The question here is which of 9 crystals that contain calcium has a Debye temperature of 310 K, within 10 K. The Debye temperature is calculated with MACE-MPA-0 in MACE, one candidate at a time. The volume per atom of each candidate is known from earlier calculations and is listed below.

| candidate | structure | volume per atom (Å³) |
|---|---|---|
| CaLaTi2O6 | Fm-3m | 12.095 |
| SrCaHf2O6 | Fm-3m | 14.001 |
| Ca2MgO3 | P-3m1 | 12.574 |
| Ca3SiO | Pm-3m | 21.659 |
| BaCaHf2O6 | Fm-3m | 14.337 |
| Ca3GeSe4 | Pmmm | 25.834 |
| Ca2CdC3N6 | C2/m | 14.562 |
| Sr2CaSe3 | P-3m1 | 29.679 |
| CaCd3C4O12 | P-1 | 12.534 |

Earlier results for crystals that contain calcium show that those with a larger volume per atom mostly have a lower Debye temperature. This guides the choice of the next candidate.

We start with Ca2MgO3. Its Debye temperature is 672 K. The result lies above the target, so the search moves to a larger volume per atom. Sr2CaSe3, at 29.679 Å³, gives 281 K. Since the value falls short of the target, Ca3SiO was taken next because of its smaller volume per atom of 21.659 Å³. The result is 473 K. The value is too high, which points to a larger volume per atom. The next choice, Ca3GeSe4 at 25.834 Å³, yields 311 K. This crystal meets the target of 310 K, and the search stops after four runs.